Which of the crystals of space group P2/m meets the maximum zone-centre phonon frequency without LO shift target

This search goes through 9 crystals of space group P2/m, one at a time, until one shows a maximum zone-centre phonon frequency without LO shift of 724.15 cm⁻¹ within 30.00 cm⁻¹. Method: MACE-MPA-0+D3(BJ) in MACE. Known bulk modulus of the candidates, taken from earlier calculations:

| candidate | bulk modulus (GPa) |
|---|---|
| Mg4GeSnO8 | 144.5 |
| HfPtSe4 | 42.3 |
| BaSrP4O12 | 140.7 |
| MgZnBr4 | 24.3 |
| MgZnCl4 | 19.8 |
| BaSrAs4O12 | 111.7 |
| TiPtSe2S2 | 35.9 |
| Si2GeSnO8 | 243.7 |
| MgZnI4 | 19.6 |

Earlier results for crystals of space group P2/m show that those with a higher bulk modulus mostly have a higher maximum zone-centre phonon frequency without LO shift. This guides the choice. First candidate: MgZnI4, with a maximum zone-centre phonon frequency without LO shift of 243.48 cm⁻¹. To raise the result, the next crystal has a higher bulk modulus: Mg4GeSnO8, at 144.5 GPa. Its calculation gives 699.52 cm⁻¹. Close enough to 724.15 cm⁻¹, so this crystal is the one looked for.